For GaN (rock salt), the biaxial strain in the (001) plane is sought at which the volume per atom equals 8.868 Å³ within 0.020 Å³. All runs use LDA in CP2K. Of all possible settings, only -4.5, -3, -1.5 and 0 % are covered by calculations.

The search begins at 0 %, with a result of 9.284 Å³. At this point the value is too high. From physics, stretching a crystal usually gives it more volume, so -1.5 % comes next, with a result of 9.139 Å³. A straight line through the last two runs reaches the target at about -4.3 %. The nearest available setting is -4.5 %, which gives 8.872 Å³. The search is complete after three runs, since the result lies within the tolerance.